The aim was to find the pressure at which the volume per atom of MnFe6Pt (Cmmm) reached 11.85 Å³, within 0.02 Å³. This was answered with PET-OMat-S calculations in UPET 0.3.1. Runs were possible only at the following settings: 0, 1.5, 3 and 4.5 GPa.

The first run, at 1.5 GPa, gave 11.96 Å³. So far the value had been too high. It is known that pressure lowers the volume per atom. On that basis 3 GPa was chosen next, and it gave 11.85 Å³. The value lay within the tolerance, which ended the search.